**Shear modulus across crystals of three elements and the search for a target value**

The question here is which of 11 crystals of three elements has a shear modulus of 42 GPa, within 3 GPa. The shear modulus is calculated with SevenNet-0 in SevenNet, one candidate at a time. For reference, these are the mean nearest-neighbour distances of the candidates, known from earlier calculations:

```
candidate          mean nearest-neighbour distance (Å)
TaMoN2 (Imm2)                                     2.22
Mg3Se2S (I-4m2)                                   2.54
Ta2WSi6 (C222)                                    2.56
CoHgPb4 (I422)                                    3.02
In4SbP3 (Amm2)                                    2.61
SnPb6Se7 (R-3)                                    3.08
ZrTaSi4 (Amm2)                                    2.57
B2PN (P3m1)                                       1.69
In3SbAs2 (Cm)                                     2.71
In4AsP3 (Cm)                                      2.58
Mn3Al3Ir2 (P-6m2)                                 2.52
```

The choice was guided by earlier results for crystals of three elements, where those with a larger mean nearest-neighbour distance mostly had a lower shear modulus.

The first candidate was In4SbP3, with a shear modulus of 17 GPa. Since the result is below the target, I moved to a smaller mean nearest-neighbour distance and took TaMoN2 (2.22 Å), which gave 105 GPa. A straight line through the last two results puts the target at a mean nearest-neighbour distance of about 2.50 Å. Of the candidates left, Mn3Al3Ir2 comes nearest, at 2.52 Å, and it gave 42 GPa. Since that is close enough to 42 GPa, this crystal is the one the search was meant to find, and the search ends after three runs.